Searching crystals of space group P3m1 for a wanted transverse speed of sound

Suppose we want a crystal with a transverse speed of sound of 3.615 km/s, give or take 0.060 km/s, among 12 crystals of space group P3m1. We calculate the transverse speed of sound of the candidates one by one with MACE-MPA-0, using MACE. The following table gives, for each candidate, the volume per atom found in earlier calculations.

\begin{tabular}{lr}
\hline
candidate & volume per atom (Å³) \\
\hline
Ge7Pb & 25.484 \\
Al3CoAg2 & 15.228 \\
Pd5Pt3Si4 & 15.380 \\
AlGa3SbP3 & 23.093 \\
AlGaInP3 & 22.701 \\
Al7Co2Ni2Cu4 & 14.104 \\
Al2Ga4PN5 & 12.703 \\
MgZnSe2 & 25.468 \\
CoPdPt & 14.340 \\
BaZn2AsP & 23.739 \\
Si6GeSn2C7 & 13.118 \\
ZnCu3S4 & 18.579 \\
\hline
\end{tabular}

To choose among the candidates, we relied on a trend seen in earlier results for crystals of space group P3m1: a larger volume per atom mostly goes with a lower transverse speed of sound.

We begin the search with MgZnSe2 and obtain a transverse speed of sound of 2.242 km/s. The result is below the target. Following the rule of thumb, we turn to a smaller volume per atom and try Al7Co2Ni2Cu4 (14.104 Å³), which gives 3.032 km/s. That is too low. The next candidate should have a smaller volume per atom, so we choose Al2Ga4PN5, with 12.703 Å³, and obtain 3.859 km/s. From a linear estimate based on the last two results, a volume per atom of about 13.116 Å³ should reach the target. The best match left is Si6GeSn2C7, at 13.118 Å³, which gives 3.651 km/s. So this is the crystal that was sought, and the search ends at this point.